A crystal with the wanted minimum direct gap among crystals of space group P3m1 that contain sulfur

Which of these 12 crystals of space group P3m1 that contain sulfur has a minimum direct gap of 0.179 eV, within 0.040 eV? The minimum direct gap is calculated with PBE+D3(BJ) in GPAW 26.7.0, one candidate at a time. The mean nearest-neighbour distance of every candidate is already known from earlier calculations:

| candidate | mean nearest-neighbour distance (Å) |
|---|---|
| Al8Te2Se5S | 2.49 |
| Ga8Te2Se5S | 2.48 |
| Sn5Se2S8 | 2.60 |
| Pt2Sn2SeS7 | 2.50 |
| ZrHfSe3S | 2.63 |
| In8Te3Se3S2 | 2.69 |
| ZrPtSe2S2 | 2.52 |
| ZrPtS4 | 2.47 |
| PtSn2SeS5 | 2.54 |
| In8Te2Se5S | 2.69 |
| ZrSn2SeS5 | 2.59 |
| Al2Tl2Se3S | 2.55 |

The choice is guided by earlier results for crystals of space group P3m1 that contain sulfur, where the minimum direct gap is mostly smaller when the mean nearest-neighbour distance is larger.

We start with ZrPtS4, which gives 1.146 eV.

The result is above the target, so the next candidate should have a larger mean nearest-neighbour distance. ZrHfSe3S, with 2.63 Å, comes out at 0.902 eV.

Since that is too high, we pick In8Te3Se3S2, whose mean nearest-neighbour distance is larger at 2.69 Å. Its result is 0.160 eV.

This is the crystal the search was after, found after three runs.